Finding the pressure that gives CuScO2 (R-3m) a chosen lattice parameter a

The task is to find the pressure at which CuScO2 (R-3m) has a lattice parameter a of 3.1976 Å, to within 0.0030 Å. The calculations use r2SCAN in VASP 6.6.1. Only the following settings are available for runs: 0, 1.5, 3, 4.5 and 6 GPa.

Starting at 0 GPa, we find 3.2245 Å. Here pressure usually shortens the lattice parameters. With the value so far too high, that places the next run at 3 GPa, and the result there is 3.1959 Å. The value falls within the tolerance, so no further runs are needed. In all, the search took two runs.